Question: at which strain along [001] under uniaxial stress does the transverse strain of SrSi2 (I4_1/amd) reach 0.322 %, within 0.060 %? I answer it with r2SCAN calculations in GPAW. My calculations are restricted to -2.4, -1.2, +1.2 and +2.4 %, so the answer has to come from those runs.

First run at -2.4 %: 0.671 %. The last result is too high, and a crystal that is stretched in one direction usually shrinks across it. I therefore chose -1.2 % as the next setting. Result: 0.323 %. That is inside the tolerance, and I need no further runs.